Calculations with CP2K 2026.2, using optB88-vdW, are employed to determine the strain along [100] under uniaxial stress at which the density of La2I3Cl3 (Amm2) equals 4.883 g/cm³ to within 0.004 g/cm³. Calculations are, however, available only at -1.5, -0.75, 0, +0.75 and +1.5 %, so the answer must be drawn from these settings alone.

The calculation at 0 % returns 4.871 g/cm³. Because stretching a crystal usually lowers its density, a value that is too low indicates which side of the range to explore. The next run, at −1.5 %, yields 4.912 g/cm³. A straight line through the last two runs reaches the target at about −0.44 %. The nearest available setting is −0.75 %, which gives 4.892 g/cm³. Although the target of 4.883 g/cm³ is bracketed by the results for −0.75 % and 0 %, two neighbouring settings, it is not matched within the tolerance by either. The best available is −0.75 %, at 4.892 g/cm³. A linear estimate places the target at about −0.43 %.